Calculations with LDA in SIESTA are used to determine the pressure at which the density of Cu2SbBr (P3m1) equals 6.316 g/cm³, within 0.010 g/cm³. Runs can be performed at 0, 0.5, 1 and 2 GPa, and at no other setting.

The search starts at 0 GPa, with a result of 6.042 g/cm³.

It is known that pressure raises the density. As the value was too low, the search moved to 1 GPa, and the result was 6.192 g/cm³.

A straight line through the last two runs reaches the target at about 1.83 GPa. The nearest available setting is 2 GPa, which gives 6.316 g/cm³.

The result agrees with the target of 6.316 g/cm³ within the tolerance, so no further runs were made.

For reference, the runs are tabulated below in the order in which they were made.

| pressure (GPa) | density (g/cm³) |
|---|---|
| 0 | 6.042 |
| 1 | 6.192 |
| 2 | 6.316 |